**Selecting from films that contain aluminium by minimum direct gap**

The candidates are 12 films that contain aluminium. The goal is a minimum direct gap of 2.04 eV, within 0.10 eV. Each candidate is calculated separately with PBE in Quantum ESPRESSO.

Earlier calculations give the mean nearest-neighbour distance for every candidate. They are listed below.

```
candidate         crystal structure                   film  mean nearest-neighbour distance (Å)
Al2Ga3P5(11-20)                 R3m                  3.9 Å                               2.3045
KAlF4(100)                        –  7 Å, F at the surface                               1.8711
AlInP2(11-20)                   R3m                  8.1 Å                               2.4042
Al2SbP(11-20)                   R3m                  4.1 Å                               2.3967
ScAlO3(100)                    C2/m                 12.5 Å                               1.8421
LiAlO2(11-20)                  R-3m                  8.5 Å                               1.8897
Al2In3P5(11-20)                 R3m                  6.1 Å                               2.4354
ScAlN2(11-20)                  P3m1                  5.0 Å                               1.9005
Al2InN3(11-20)                 P3m1                  4.9 Å                               1.8823
AlIn2AsP2(11-20)               P3m1                  4.2 Å                               2.4410
AlGaO3(11-20)                   R3c                  9.9 Å                               1.8709
AlGaInP3(010)                    Cm                  6.0 Å                               2.3904
```

In earlier results for films that contain aluminium, the mean nearest-neighbour distance and the minimum direct gap mostly move in opposite directions. Candidates with a larger mean nearest-neighbour distance are therefore expected to have a smaller minimum direct gap. This guides the choice. The first candidate is KAlF4(100). Its minimum direct gap comes out as 6.37 eV. The value exceeds the target. A crystal with a larger mean nearest-neighbour distance is chosen next: AlIn2AsP2(11-20), at 2.4410 Å. It gives 1.98 eV. The target of 2.04 eV is met by this crystal. The search stops after two runs.